To find which of 15 crystals that contain magnesium has an effective electron mass of 0.303 mₑ, within 0.010 mₑ, we run r2SCAN calculations in VASP on one candidate at a time.

Each candidate's band gap is known from earlier calculations and is shown below.

```
candidate	structure	band gap (eV)
MgZnCd2Se4	R3m	1.5
Mg3ZnCd4Te5Se3	Pm	1.4
Mg4ZnCd2O7	Cm	1.8
Mg3Zn2CdS6	Pm	2.7
Mg3Al2S6	R3	3.7
Mg2SiGeO6	C2/m	4.5
Mg3ZnCd2O6	Pm	1.4
MgCd2Se2S	P2_1	2.0
MgGeN2	R3m	0.6
Mg2ZnCd2HgTe6	C2	1.4
MgCu2GeSe4	I-4	0.5
Mg2CdN2	P-3m1	0.9
MgSiO3	Imm2	5.5
MgZnCd2O4	Amm2	1.0
Mg4AsBr4Cl	P-6	2.5
```

Among crystals that contain magnesium, a larger band gap mostly goes with a larger effective electron mass, according to earlier results. This helps us choose.

Starting with MgCu2GeSe4, we get an effective electron mass of 0.101 mₑ.

That is too low, so the next crystal should have a larger band gap: Mg3Al2S6, with 3.7 eV. It gives 0.327 mₑ.

This lies above the target. A crystal with a smaller band gap comes next, namely Mg3Zn2CdS6 (2.7 eV), and the result is 0.226 mₑ.

The search ends here without a match. From the results so far and the search rule, the crystal we want should have a band gap between 2.7 eV and 3.7 eV, but none of the untried candidates falls in that range. The closest result was that of Mg3Al2S6, at 0.327 mₑ.